### BaSrTi2O6 (P4/mmm): strain along [100] under uniaxial stress required for a given transverse strain

For BaSrTi2O6 (P4/mmm), the transverse strain is to be brought to -0.295 %, within 0.050 %, by choice of strain along [100] under uniaxial stress. Each run is a calculation with r2SCAN in VASP. Runs can be carried out at -2.4, -1.2, +1.2 and +2.4 % and at no other setting.

At +2.4 %, the first run yields -0.515 %.

The last result is too low, and a crystal that is stretched in one direction usually shrinks across it. Accordingly, +1.2 % is tried next. It yields -0.265 %.

This meets the target -0.295 % within the tolerance. The search ends, having taken two runs.

By interpolation between the runs, -0.295 % lies at about +1.34 %.